# Which of the crystals of space group Cm that contain phosphorus has the wanted formation energy

Among 12 crystals of space group Cm that contain phosphorus, I looked for one with a formation energy of −0.18 eV/atom, give or take 0.01 eV/atom. Each candidate was calculated separately with PET-OMat-S+D3(BJ) in UPET. Here is the mean nearest-neighbour distance for each candidate, taken from earlier calculations:

```
candidate      mean nearest-neighbour distance (Å)
AlGaIn2AsP3                                   2.43
AlGa3As2P2                                    2.38
GaIn4P5                                       2.47
Al4B3P7                                       2.10
Ga2In4As3P3                                   2.49
Al2GaInSb2P2                                  2.50
Al3In3Bi3AsP2                                 2.52
SbPN2Cl4                                      1.93
In4B3P7                                       2.16
Si2AsP                                        2.30
Al3In3As2P4                                   2.42
Ga4B3P7                                       2.09
```

What helps here is that, in earlier results for crystals of space group Cm that contain phosphorus, a larger mean nearest-neighbour distance has mostly come with a higher formation energy. So the mean nearest-neighbour distance can guide which one to check.

I started with SbPN2Cl4, which gives −0.51 eV/atom.

Since the result is below the target, I picked a crystal with a larger mean nearest-neighbour distance, Al3In3As2P4 with 2.42 Å, and got −0.33 eV/atom.

That's below the target. Next is Al3In3Bi3AsP2, whose mean nearest-neighbour distance is larger at 2.52 Å, and it gives −0.03 eV/atom.

Going by a straight line through the last two results, the target sits at roughly 2.47 Å in mean nearest-neighbour distance. Next is GaIn4P5 (2.47 Å), the closest match left, at −0.22 eV/atom.

A straight-line fit to the last two points suggests a mean nearest-neighbour distance of about 2.48 Å. That makes Ga2In4As3P3 (2.49 Å) the best remaining pick, and it comes out at −0.21 eV/atom.

That's too low, so next is a crystal with a larger mean nearest-neighbour distance: Al2GaInSb2P2, at 2.50 Å. It gives −0.16 eV/atom.

After six runs, I have to report that the search came up empty. The results and the search rule both point to a mean nearest-neighbour distance somewhere between 2.49 Å and 2.50 Å, and there's no untried candidate in that interval. Al2GaInSb2P2's value of −0.16 eV/atom was the nearest we got.